## Screening films with (010) faces by ionisation energy

We searched 11 films with (010) faces for an ionisation energy of 7.6 eV (tolerance 0.1 eV), calculating one candidate after another with r2SCAN+D3(BJ)-ATM in the unnamed code.

The band gap of each candidate is already known from earlier calculations:

\begin{tabular}{lrrr}
\hline
candidate & crystal structure & film & band gap (eV) \\
\hline
In2O3(010) & Pbcn & 11.0 Å & 0.77 \\
LaTaO4(010) & P2/c & 11.3 Å & 4.42 \\
Ga2O3(010) & Pbcn & 10.0 Å & 1.62 \\
YScInN3(010) & Imm2 & 9.5 Å & 1.64 \\
YNbO4(010) & C2/c & 5.5 Å & 4.58 \\
Na2LiRh3O6(010) & C2/m & 14.1 Å & 0.18 \\
BaZnF4(010) & Cmc2\_1 & 7.3 Å & 5.40 \\
AlGa3As2P2(010) & Cm & 3.9 Å & 2.08 \\
Ag2S3(010) & Fdd2 & 12.3 Å & 1.58 \\
Cu2GeS3(010) & Cc & 17.0 Å & 0.70 \\
Mg3Cd2O5(010) & Immm & 6.7 Å & 2.20 \\
\hline
\end{tabular}

Among earlier results for films with (010) faces, those with a larger band gap mostly have a higher ionisation energy, which guides the choice here.

Starting with YNbO4(010), we obtain 7.4 eV. The value is too low, so the next candidate, BaZnF4(010), has a larger band gap (5.40 eV). It yields 7.6 eV. This meets the target of 7.6 eV, so it is the crystal in question.